# Finding the biaxial strain in the (001) plane that gives Sc4AlN5 (Immm) a chosen volume per atom

This section determines the biaxial strain in the (001) plane that brings the volume per atom of Sc4AlN5 (Immm) to 10.97 Å³ within 0.04 Å³. The calculations use WC in SIESTA. We can run the calculation only at 0, +1.5, +3 and +4.5 %.

We begin at 0 % and obtain 10.72 Å³. So far the value is too low. Given that stretching a crystal usually gives it more volume, the search turns to +1.5 %, where the calculation yields 10.98 Å³. The result is close enough to the target of 10.97 Å³, so no further run is needed. Interpolating between the runs, we expect exactly 10.97 Å³ at about +1.44 %.